For 12 crystals that contain zinc, the effective electron mass is computed candidate by candidate with vdW-DF-cx in SIESTA until one reaches 0.118 mₑ within 0.010 mₑ. Geometries were taken from a preceding PBE relaxation.

The minimum direct gap of the candidates, known from previous calculations, is listed below.

| candidate | structure | minimum direct gap (eV) |
|---|---|---|
| Mg2Zn2Te3Se | R3m | 1.41 |
| MgZn5O6 | R3 | 1.22 |
| Mg4ZnO5 | R-3m | 3.34 |
| ZnCdSn2O6 | R3 | 1.10 |
| CaZnSn2O6 | R3 | 1.99 |
| Ba3Nb2ZnO9 | P-3m1 | 2.97 |
| ZnSiN2 | R3m | 0.68 |
| MgZn4CdO6 | Cm | 0.88 |
| MgZnSn2O6 | R3 | 1.91 |
| ZnGaTlO4 | R3m | 0.36 |
| MgZnO2 | Pm | 1.79 |
| Zn2CdHgS4 | P3m1 | 0.72 |

Earlier results for crystals that contain zinc show that a larger minimum direct gap mostly accompanies a larger effective electron mass. This trend guides the choice of candidates.

Starting with CaZnSn2O6, the effective electron mass is 0.243 mₑ.

The next candidate, Mg2Zn2Te3Se, has a smaller minimum direct gap of 1.41 eV, chosen because the last result was too high. Its result is 0.124 mₑ.

Mg2Zn2Te3Se meets the target with 0.124 mₑ (target 0.118 mₑ), after two runs.